The goal was to identify which of 8 films that contain tungsten has a surface energy of 2.43 J/m² to within 0.06 J/m². For this purpose, the surface energy was calculated with PET-OMAD-S in UPET, one candidate after another. The candidates and their mean nearest-neighbour distance, taken from earlier calculations, are summarised in the following table.

| candidate | crystal structure | film | mean nearest-neighbour distance (Å) |
|---|---|---|---|
| WSi2(100) | I4/mmm | 6.5 Å | 2.5496 |
| AlW2(001) | Fmmm | 13.1 Å | 2.6632 |
| Ta4WC5(100) | I4/m | 10.6 Å | 2.1130 |
| WO3(11-20) | P6/mmm | 8.7 Å | 1.9081 |
| NbW2Si6(001) | Fmmm | 20.5 Å | 2.5899 |
| TiWO4(010) | Cmmm | 3.4 Å | 1.9235 |
| V2WGe6(001) | C222 | 13.3 Å | 2.5432 |
| CaWO4(001) | I4_1/a | 11.5 Å | 1.8894 |

For films that contain tungsten, a larger mean nearest-neighbour distance has mostly been found alongside a higher surface energy in earlier results, which informed the order in which candidates were examined.

For the first candidate, CaWO4(001), we obtain a surface energy of 0.49 J/m². The value falls short of the target, and we therefore selected V2WGe6(001), whose mean nearest-neighbour distance of 2.5432 Å is larger. Its calculation gives 1.39 J/m². This is below the target, so we turned to a crystal with a larger mean nearest-neighbour distance, namely NbW2Si6(001) (2.5899 Å), which gives 2.27 J/m². As the value lies below the target, the search continued with AlW2(001), which has a larger mean nearest-neighbour distance of 2.6632 Å and gives 3.90 J/m². With the aim of reaching 2.43 J/m², the search was guided by a rule that, together with the values computed so far, narrows the mean nearest-neighbour distance of the wanted crystal to between 2.5899 Å and 2.6632 Å. Since no candidate left untried has a mean nearest-neighbour distance in this window, the search stops at this point. In four runs, the nearest value was 2.27 J/m², found for NbW2Si6(001).